Among 8 crystals that contain germanium, the search looks for one with a formation energy of -0.74 eV/atom (within 0.06 eV/atom). Each candidate is calculated separately with PBE+U in VASP.

Listed below is the volume per atom for each candidate, known from calculations carried out earlier.

| candidate | structure | volume per atom (Å³) |
|---|---|---|
| Eu2Zn15Ge2 | R-3m | 17.36 |
| CaCo2Ge2O8 | Cc | 14.63 |
| SrFe3Ge4O12 | C2 | 12.90 |
| Fe2Ge2O7 | C2/m | 12.01 |
| Gd2MoGeO8 | I-4 | 12.70 |
| CoNiGeO4 | C2/m | 10.62 |
| Ba5EuSi2Ge6 | Cmmm | 30.63 |
| Gd2AlGe2 | C2/c | 22.04 |

Among crystals that contain germanium, earlier results suggest that a larger volume per atom mostly goes with a higher formation energy. The search uses this to choose the next candidate.

1. The search starts with CaCo2Ge2O8, whose formation energy turns out to be -1.99 eV/atom.
2. To bring the result up, the search picks a crystal with a larger volume per atom: Gd2AlGe2 (22.04 Å³). It gives -0.71 eV/atom.

With this result the search is complete. It took two runs in total.